**Crystals that contain lead: looking for a chosen elastic constant C33**

Among 12 crystals that contain lead, we want one whose elastic constant C33 comes to 138.83 GPa, within 6.00 GPa. Calculations run one candidate at a time with PET-OMat-S in UPET.

From earlier calculations, the formation energy is already known for every candidate:

<table>
<tr><th>candidate</th><th>structure</th><th>formation energy (eV/atom)</th></tr>
<tr><td>Cs2CdPbBr5Cl</td><td>P4/mmm</td><td>−1.4398</td></tr>
<tr><td>Si5Pb</td><td>P3m1</td><td>0.2454</td></tr>
<tr><td>MnPb2TeSe2</td><td>P3m1</td><td>−0.4060</td></tr>
<tr><td>MnAl2RePb2</td><td>P-4m2</td><td>0.2105</td></tr>
<tr><td>GePbTeS</td><td>R3m</td><td>−0.2882</td></tr>
<tr><td>SnPb4Se5</td><td>I4/mmm</td><td>−0.5393</td></tr>
<tr><td>MgPbSeS</td><td>P3m1</td><td>−0.8132</td></tr>
<tr><td>Si2PbN4</td><td>I-42d</td><td>−0.3130</td></tr>
<tr><td>Pb5TeS4</td><td>R-3m</td><td>−0.5121</td></tr>
<tr><td>ThNiPb</td><td>P-62m</td><td>−0.3691</td></tr>
<tr><td>CdPb3S4</td><td>R-3m</td><td>−0.5306</td></tr>
<tr><td>Ni2CuPb</td><td>P3m1</td><td>0.2021</td></tr>
</table>

In earlier results for crystals that contain lead, the ones whose formation energy is higher mostly have an elastic constant C33 that is higher, so the formation energy is a useful guide here.

1. The search begins with Cs2CdPbBr5Cl. Its elastic constant C33 is 43.81 GPa.
2. That is too low, so a crystal with a higher formation energy is next: SnPb4Se5, whose formation energy is −0.5393 eV/atom. It gives 107.71 GPa.
3. The linear estimate from the last two results is a formation energy of about −0.1007 eV/atom. We take GePbTeS, at −0.2882 eV/atom the nearest one left, and get 31.49 GPa.
4. The result for GePbTeS moved away from the target, against the rule of thumb, so the formation energy is clearly not all that counts. We carry on with the search. As the value was too low, I moved to Si5Pb, whose formation energy of 0.2454 eV/atom is higher. It gave 133.58 GPa.

So this is the one, and no further candidates need checking.